Finding the strain along [100] under uniaxial stress at which Ta3WO8 (Pmmm) reaches a target transverse strain

The question: at which strain along [100] under uniaxial stress does the transverse strain of Ta3WO8 (Pmmm) reach 0.40 %, within 0.05 %? We answer it with PET-MAD-S 1.6 calculations in UPET. The setting is limited to a fixed set. It can take -1.6, -0.8, +0.8 and +1.6 %, and nothing in between.

Starting at +0.8 % gives -0.26 %. We try -0.8 % next, because the value is too low and a crystal that is stretched in one direction usually shrinks across it. The run gives 0.19 %.

A straight line through the last two runs reaches the target at about -1.55 %. The nearest available setting is -1.6 %. It gives 0.40 %. The tolerance is met, and no further run is needed.